We have 11 crystals that contain arsenic. We want one whose band gap is 1.905 eV, give or take 0.080 eV. The band gap comes from HSE06 calculations in VASP 6.6.1, one crystal after another. Before these calculations, the structures had been relaxed with PBEsol. Known in advance: the mean atomic mass of each candidate. Here it is:

| candidate | structure | mean atomic mass (u) |
|---|---|---|
| Li6AsN | P-6m2 | 16.3 |
| GdAs | rock salt | 116.1 |
| Y2AsP | P4/mmm | 70.9 |
| Al4AsP3 | P-43m | 34.5 |
| B3BiAs2 | P3m1 | 65.2 |
| Ga4InSbAs4 | R3m | 81.5 |
| Na3MnAsCO7 | P2_1/m | 24.8 |
| Ga2In4Sb3As3 | P3m1 | 99.1 |
| In3AsP2 | Cm | 80.2 |
| La2SbAs | P4/mmm | 118.6 |
| Ga2In3As2P3 | Imm2 | 72.7 |

Earlier results for crystals that contain arsenic show that a higher mean atomic mass mostly goes with a smaller band gap. This guides the choice.

The search begins with Ga2In4Sb3As3, which gives 0.000 eV. Below the target. Next candidate: Na3MnAsCO7, with a lower mean atomic mass of 24.8 u. Result: 3.498 eV. A straight line through the last two results reaches the target at a mean atomic mass near 58.6 u. The closest candidate still left is B3BiAs2 (65.2 u), which gives 0.813 eV. The result is below the target. Next: a crystal with a lower mean atomic mass, namely Al4AsP3 (34.5 u). Result: 1.958 eV. So the search ends with this crystal, close enough to 1.905 eV.